The task is to find which of 12 crystals that contain gallium has a minimum direct gap of 3.764 eV, to within 0.100 eV. The minimum direct gap is calculated for one candidate at a time with r2SCAN in VASP. Before these calculations, all structures had been relaxed using PBE. Each candidate's mean atomic mass is known in advance, as shown here.

| candidate | mean atomic mass (u) |
|---|---|
| Sc3GaO6 (R3) | 30.1 |
| LuGa3O6 (Cm) | 48.0 |
| AlGa3Se6 (Cm) | 71.0 |
| GaInBi2O6 (P-6m2) | 69.8 |
| Sr2NbGaO6 (Fm-3m) | 43.4 |
| Li3Al2GaO6 (P31m) | 20.0 |
| LaYGa2O6 (P4/mmm) | 46.3 |
| Sc3GaO6 (Cm) | 30.1 |
| GaP (wurtzite) | 50.3 |
| LaGaO3 (I4/mcm) | 51.3 |
| Al3GaO6 (Cm) | 24.7 |
| Al2Ga2InAs5 (R3m) | 68.3 |

Past results for crystals that contain gallium suggest that a higher mean atomic mass mostly means a smaller minimum direct gap, and this is used to guide the search.

The first calculation, for GaP, yields 1.646 eV. The value falls short of the target. We therefore moved to Al3GaO6, whose mean atomic mass is lower at 24.7 u, and obtained 4.650 eV. The value exceeds the target. We therefore moved to Sc3GaO6 (R3), whose mean atomic mass is higher at 30.1 u, and obtained 4.899 eV. The result for Sc3GaO6 (R3) moved away from the target, contrary to the rule of thumb, so the mean atomic mass is not the only factor at work. Being too high, this points towards a higher mean atomic mass. The candidate Sr2NbGaO6, with a mean atomic mass of 43.4 u, gives 3.715 eV. The result lies within tolerance of the target of 3.764 eV, so the search closes with this crystal.